## Which of the crystals that contain silicon reaches a chosen band gap

Among 13 crystals that contain silicon, we seek a band gap of 2.967 eV, allowing a deviation of 0.200 eV. Calculations with r2SCAN+D3(BJ)-ATM in the unnamed code proceed one candidate at a time. The geometries rest on r2SCAN, with which we relax each crystal before the calculations reported here. Each candidate comes with a known mean atomic mass, listed here.

```
candidate    structure  mean atomic mass (u)
Zr3HfSi8          Imm2                    56
Si5GeN8            I-4                    23
TiSiO4            Cmmm                    23
Ti3WSi8           Amm2                    46
Ti2SiGeO8           C2                    27
Mg2SiGeO6         C2/m                    25
TiSiO4           F-43m                    23
SiO2            C222_1                    20
ZrSiC2            P3m1                    36
Ta3WSi8             C2                    79
Si3Ge2SnN8          Pm                    33
ZrSi3Ge2O12         P1                    28
TiSiGeSnO8          P1                    33
```

The choice of the next candidate follows a trend seen in earlier results for crystals that contain silicon: a higher mean atomic mass mostly comes with a smaller band gap.

1. For ZrSiC2, our first candidate, the calculation yields 1.141 eV.
2. The value lies below the target. We therefore choose Si5GeN8, with a lower mean atomic mass of 23 u, and obtain 4.274 eV.
3. The last two results, joined by a straight line, point to a mean atomic mass of about 28 u. Of the candidates left, ZrSi3Ge2O12 (28 u) comes closest, and its calculation returns 5.133 eV.
4. The result for ZrSi3Ge2O12 moves away from the target, against the rule of thumb, so the mean atomic mass is not all that counts. We continue the search. We are above the target and move to Si3Ge2SnN8, whose mean atomic mass of 33 u is higher. This gives 3.081 eV.

This is the crystal the search looks for, and the search ends after four runs.